Finding the strain along [0001] under uniaxial stress at which LuYO3 (P6_3/mmc) has the desired band gap

Runs with PBEsol in VASP 6.6.1 were used to locate the strain along [0001] under uniaxial stress at which the band gap of LuYO3 (P6_3/mmc) equals 2.963 eV to within 0.009 eV. We can run the calculations at -3.6, -2.4, -1.2 and 0 % and at no other setting.

The first run, at 0 %, gives 3.074 eV. The first result, taken at the outermost setting, exceeded the target. The search can only move one way from there, so -1.2 % followed, giving 3.019 eV.

A linear estimate from the last two points puts the target near -2.4 %. The closest setting that can be run is -2.4 %, and it gives 2.961 eV. This is close enough to 2.963 eV, and the search ends after three runs.